Target: a formation energy of −2.366 eV/atom, within 0.040 eV/atom. The candidates are 11 crystals of space group P-31c that contain fluorine. Their formation energy is calculated one by one with PBE+U in VASP. Known values of the mean atomic mass for the candidates are these.

```json
[
  {"candidate": "BaCrAgF6", "mean atomic mass (u)": 45.69},
  {"candidate": "NaCaNiF6", "mean atomic mass (u)": 26.19},
  {"candidate": "MnCrCuF6", "mean atomic mass (u)": 31.61},
  {"candidate": "VAgHgF6", "mean atomic mass (u)": 52.60},
  {"candidate": "NaSrNiF6", "mean atomic mass (u)": 31.48},
  {"candidate": "CrCoAgF6", "mean atomic mass (u)": 36.98},
  {"candidate": "NaMgNiF6", "mean atomic mass (u)": 24.44},
  {"candidate": "SrLiVF6", "mean atomic mass (u)": 28.83},
  {"candidate": "NaMgVF6", "mean atomic mass (u)": 23.58},
  {"candidate": "CaLiNiF6", "mean atomic mass (u)": 24.41},
  {"candidate": "LiCrCdF6", "mean atomic mass (u)": 31.70}
]
```

The candidates are crystals of space group P-31c that contain fluorine. For such crystals of space group P-31c that contain fluorine, earlier results link a higher mean atomic mass with a higher formation energy in most cases. The choice relies on this link.

The opening candidate is CaLiNiF6, with a result of −3.014 eV/atom. That is too low. The next candidate has a higher mean atomic mass. It is CrCoAgF6, with a mean atomic mass of 36.98 u. It gives −2.354 eV/atom. It matches the target of −2.366 eV/atom. The search stops after two runs.